We want the mean nearest-neighbour distance of ZnSiN2 (Pna2_1) to be 1.8110 Å, within 0.0007 Å, and vary the biaxial strain in the (001) plane to get there. The calculations use PBE+D3(BJ)+U in VASP. The available settings are -0.5, 0, +0.5 and +1 %. Runs at other values are not possible.

The first run, at +0.5 %, gives 1.8061 Å.

So far the result is too low. From physics we know that stretching a crystal usually moves its atoms apart. Following that, the next run is at +1 %, which gives 1.8108 Å. The result falls within the tolerance. No further runs are needed.